## Screening crystals that contain oxygen by Young's modulus

Which of 12 crystals that contain oxygen has a Young's modulus of 229.7 GPa, within 8.0 GPa? We calculate the Young's modulus one candidate at a time with PBEsol in VASP 6.6.1.

We start from the formation energy of the candidates, which earlier calculations provide and the following table shows.

```
candidate           formation energy (eV/atom)
MgCuO2 (P-4m2)                         −1.5552
MgSiO3 (R-3)                           −2.8683
Mg2ZnCdSO3 (Pm)                        −1.7181
ScInCu2O4 (P-3m1)                      −1.8096
CsCdAs3O6 (R3)                         −1.3064
YNbO4 (C2/c)                           −3.3016
Mg2TiGeO6 (R3)                         −2.6485
Li8SnO6 (P6_3cm)                       −1.8831
Ba2ZrTiO6 (P4/mmm)                     −3.2976
Ba2HfO4 (I4/mmm)                       −3.2938
LiNO3 (R-3c)                           −1.1028
LuYScAlO6 (R3)                         −3.4263
```

Among crystals that contain oxygen, a higher formation energy mostly goes with a lower Young's modulus, according to earlier results. This guides our choice of candidates.

First we compute Ba2ZrTiO6 and find a Young's modulus of 264.1 GPa. Since the value is too high, we choose MgSiO3, with a higher formation energy of −2.8683 eV/atom, and obtain 312.5 GPa. The rule of thumb fails for MgSiO3: its result moves away from the target. The formation energy is not all that counts, and the search continues. Since the value is too high, we choose Li8SnO6, with a higher formation energy of −1.8831 eV/atom, and obtain 108.4 GPa. A straight line through the last two results places the target at a formation energy of about −2.4686 eV/atom. Among the remaining candidates, Mg2TiGeO6 comes nearest, with −2.6485 eV/atom, and gives 230.8 GPa. With this the target 229.7 GPa is reached, and this crystal is our answer. The search uses four runs.